The question in this section is which of 11 films with (111) faces has a surface energy of 3.2 J/m², to within 0.1 J/m². The surface energy was calculated one candidate at a time with PBEsol in Quantum ESPRESSO 7.5. The table below lists the mean nearest-neighbour distance of each candidate, taken from earlier calculations.

| candidate | crystal structure | film | mean nearest-neighbour distance (Å) |
|---|---|---|---|
| TiZn3(111) | Cu3Au type | 11.1 Å | 2.6763 |
| CuRu3(111) | Cu3Au type | 6.5 Å | 2.5962 |
| BaCl2(111) | fluorite | 4.2 Å | 3.1523 |
| Ir(111) | fcc | 6.6 Å | 2.6576 |
| Fe(111) | bcc | 5.6 Å | 2.3596 |
| ZnPt3(111) | Cu3Au type | 6.7 Å | 2.7073 |
| Mo(111) | bcc | 6.3 Å | 2.5948 |
| Fe3Ge(111) | Cu3Au type | 8.3 Å | 2.4872 |
| Cd3Pd(111) | Cu3Au type | 9.6 Å | 2.8291 |
| Rh(111) | fcc | 8.7 Å | 2.6442 |
| Rb2SbBr6(111) | Fm-3m | 12.3 Å | 2.8883 |

Earlier results for films with (111) faces show that those with a larger mean nearest-neighbour distance mostly have a lower surface energy, and this was used to guide the choice of candidates.

1. The calculation for ZnPt3(111), the first candidate, gives 1.8 J/m².
2. The value is below the target, so the next candidate has a smaller mean nearest-neighbour distance. This is Fe3Ge(111) (2.4872 Å), which gives 1.8 J/m².
3. As this is too low, a crystal with a smaller mean nearest-neighbour distance was needed, and Fe(111), at 2.3596 Å, gives 3.2 J/m².

Since this is within the tolerance, the search ended here with the crystal that was being looked for, having needed three runs.